Finding the share of P replaced by N that gives AlGa5As3P3 (Pm) the wanted density

For AlGa5As3P3 (Pm), I look for the share of P replaced by N that brings the density to 4.70 g/cm³, with a tolerance of 0.05 g/cm³. Each run is a PET-MAD-S 1.6 calculation in UPET. I can only run the calculation at the following settings: 0, 33.3, 66.7 and 100 %.

At 0 % the calculation gives 4.46 g/cm³.

My first run used a setting at the end of the range, and its value came out too low. Only settings on one side remain, so I try 33.3 % next, which gives 4.72 g/cm³.

That is close enough to the target of 4.70 g/cm³, and I stop after two runs.